### TiPbSO2 (P4mm): setting the minimum direct gap by varying the pressure

The question is at which pressure the minimum direct gap of TiPbSO2 (P4mm) reaches 0.8 eV, within 0.1 eV. This is answered by calculations with HSE06 in VASP 6.6.1. Geometries were taken from a previous relaxation with PBE. Runs can only be performed at the following settings: 0, 5, 10 and 20 GPa.

The first run, at 0 GPa, gives 2.3 eV.

5 GPa was taken next, giving 2.1 eV. This follows because the first run, made at an extreme setting, was too high, so only settings on one side were left.

The direction was correct but the step was too short. At 10 GPa, further along, 1.9 eV is obtained.

The last step went the right way but not far enough, so 20 GPa is tried next. It gives 0.8 eV.

That lies within the tolerance, and no further runs were needed.

The table below lists every run mentioned above, in the sequence in which the runs were made.

| pressure (GPa) | minimum direct gap (eV) |
|---|---|
| 0 | 2.3 |
| 5 | 2.1 |
| 10 | 1.9 |
| 20 | 0.8 |